This search looks for the biaxial strain in the (10-10) plane that gives ScAlN2 (R-3m) a strain normal to the plane of 0.285 %. The tolerance is 0.060 %. Each run uses MACE-MPA-0 in MACE. Settings are fixed in advance. They are -1, -0.5, +0.5 and +1 %, and runs are possible at these only.

A first calculation at +0.5 % gives -0.299 %. So far the result is too low. Since a crystal that is stretched in a plane usually gets thinner across it, the search moves to -1 %. That run gives 0.617 %.

The last two runs define a straight line. It meets the target near -0.46 %. The run is made at -0.5 %, the nearest setting, and gives 0.302 %. The target is met. The search ends here, after three runs.